Goal: a maximum zone-centre phonon frequency without LO shift of 304.7 cm⁻¹ for GaInSeS (single layer), within 1.0 cm⁻¹, by choice of biaxial strain in its plane. The runs are done with PBEsol in VASP. The calculations can be set up for the following settings and no others: -1.5, -0.75, 0, +0.75 and +1.5 %.

The first run, at -1.5 %, gives 319.6 cm⁻¹. The first result, taken at an end of the range, was too high. This leaves only one direction open. Running with -0.75 % gives 314.6 cm⁻¹.

The linear estimate from the last two runs is about +0.74 %. We use the closest setting, +0.75 %, and get 304.3 cm⁻¹. This meets the target of 304.7 cm⁻¹ within the tolerance, and the search stops.